We want the volume per atom of GeSnO4 (I-4m2) to come to 11.4 Å³, within 0.1 Å³, and ask which biaxial strain in the (100) plane achieves this. The answer comes from PBEsol calculations in Quantum ESPRESSO. Only the settings -4.5, -3, -1.5 and 0 % are open to calculation, and no values in between can be tried.

Our first calculation is made at 0 %. It gives 12.2 Å³. So far the value is too high. Physics gives a clear hint here: stretching a crystal usually gives it more volume. Following that hint, we move to -1.5 % and obtain 11.9 Å³. A straight line through the last two runs reaches the target at about -4.0 %. The nearest setting available is -4.5 %, which gives 11.4 Å³. This is within the tolerance, and the search ends here after three runs.

To keep track of the procedure, the table below shows every run in turn, from the first to the last.

<table>
<tr><th>strain (%)</th><th>volume per atom (Å³)</th></tr>
<tr><td>0</td><td>12.2</td></tr>
<tr><td>-1.5</td><td>11.9</td></tr>
<tr><td>-4.5</td><td>11.4</td></tr>
</table>